The question for ScAlO3 (R3c) is at which strain along [0001] under uniaxial stress its minimum direct gap reaches 4.741 eV, within 0.008 eV. We answer it with revPBE calculations in GPAW. The geometries entering these calculations come from an earlier relaxation with PBEsol. Runs exist for -3.6, -2.4, -1.2 and 0 % and for no other settings, so the question has to be answered on this grid.

At 0 %, the starting point, the result is 4.907 eV. Since the first run, made at the end of the range, gave a value that was too high, every setting that could lower it lies on the same side. We take -2.4 % next and find 4.847 eV.

We continue in the same direction to -3.6 %, since the last step did not go far enough, and obtain 4.742 eV. At -3.6 % the result is 4.742 eV, which meets the target of 4.741 eV after three runs.